The strain normal to the plane of Si4Ge5Sn (Imm2) was to be brought to −1.11 %, within 0.10 %, by choice of the biaxial strain in the (001) plane. The runs used r2SCAN in VASP. Only the settings -2, -1, +1 and +2 % were available for the runs.

A first run at +1 % gave −0.72 %. The value so far was too high. Since a crystal that is stretched in a plane usually gets thinner across it, the next run used +2 %, which gave −1.45 %. The search stopped here with no setting inside the tolerance. The target, −1.11 %, lay between the results of the adjacent settings +1 % and +2 %, and neither was within the tolerance. Of the two, +2 % was closer, with −1.45 %. A straight line between the results met the target at about +1.5 %.